Question: which of 13 films with (110) faces reaches an electron affinity of 1.7 eV, within 0.1 eV? I answer it one calculation at a time, with TPSS in VASP 6.6.1. Structural relaxation was done separately, with PBEsol. Earlier calculations give the band gap of each candidate:

| candidate | crystal structure | film | band gap (eV) |
|---|---|---|---|
| In2Se3(110) | Imm2 | 11.6 Å | 1.371 |
| Mg3ZnO4(110) | – | 12 Å, Zn at the surface | 1.466 |
| In2TeS(110) | Pmn2_1 | 7.8 Å | 0.867 |
| ZrHfO4(110) | I4_1/a | 5.4 Å | 3.012 |
| K2HgO2(110) | I4/mmm | 8.3 Å | 2.483 |
| CdSe(110) | zinc blende | 12.9 Å | 1.367 |
| Si3Ge2(110) | C2/m | 7.7 Å, H-capped | 1.544 |
| RbH(110) | rock salt | 4.2 Å | 2.665 |
| Pb2SeS(110) | P4/mmm | 12.0 Å | 1.044 |
| InAs(110) | zinc blende | 10.8 Å | 0.784 |
| In3As2P(110) | C222_1 | 17.1 Å | 0.955 |
| MgO(110) | – | 7 Å, Mg at the surface | 2.116 |
| YN(110) | rock salt | 6.9 Å | 1.040 |

Earlier results for films with (110) faces show that those with a larger band gap mostly have a smaller electron affinity. I use this to choose candidates.

1. Starting with RbH(110): 0.7 eV.
2. Too low a result was obtained, and the next candidate, MgO(110), was picked for its smaller band gap of 2.116 eV. Its result is 2.4 eV.
3. The last two results, joined by a straight line, point to a band gap of about 2.342 eV. I pick K2HgO2(110), at 2.483 eV, and get 1.6 eV.

This crystal fits, which ends the search.